Locating a target effective hole mass within a set of crystals that contain scandium

To find a crystal among 12 crystals that contain scandium with an effective hole mass of 0.77 mₑ (within 0.03 mₑ), candidates were calculated one after another at the PBEsol level using FLEUR MaX-R8.1. The geometries were taken from earlier relaxations performed with r2SCAN.

The following table collects the band gaps of the candidates, which are known from earlier calculations.

| candidate | structure | band gap (eV) |
|---|---|---|
| LaSc4InN6 | C2/m | 0.8 |
| Lu2ScInN4 | I-4m2 | 0.6 |
| ScAlO3 | cubic perovskite | 1.4 |
| ScAgS2 | P3m1 | 1.4 |
| Sc3Ga2InN6 | C2 | 1.5 |
| Li2ScBiS4 | C2/m | 1.5 |
| Li2YScS4 | C2/m | 1.6 |
| YSc2InN4 | Pmm2 | 0.7 |
| Li2ScAsS4 | C2/m | 1.5 |
| LiScO2 | P6_3/mmc | 3.7 |
| LiScAg2Cl6 | Fm-3m | 1.5 |
| Li2ScSbS4 | C2/m | 1.1 |

In earlier results for crystals that contain scandium, crystals with a larger band gap mostly had a larger effective hole mass as well, which guides the selection here. The first candidate is Sc3Ga2InN6, with a calculated effective hole mass of 0.50 mₑ. The value lies below the target, and the next candidate, Li2YScS4, has a larger band gap of 1.6 eV. It yields 0.78 mₑ. Since this lies within the tolerance, this crystal is the one that was looked for, and two runs were needed in all.